**Finding the strain along [001] under uniaxial stress at which AlAs (zinc blende) reaches a set volume per atom**

Using PBE in VASP, I search for the strain along [001] under uniaxial stress that gives AlAs (zinc blende) a volume per atom of 23.796 Å³, with a tolerance of 0.020 Å³. Runs are possible at 0, +1.5, +3 and +4.5 %, and at no settings outside this list.

My first run is at 0 % and gives 23.545 Å³.

So far the result has been too low. Stretching a crystal usually gives it more volume, which is why I chose +1.5 % for the next run. The result was 23.674 Å³.

A straight line through the last two runs reaches the target at about +2.9 %. The nearest available setting is +3 %, which gives 23.809 Å³.

With that, the target is met and no further runs are needed.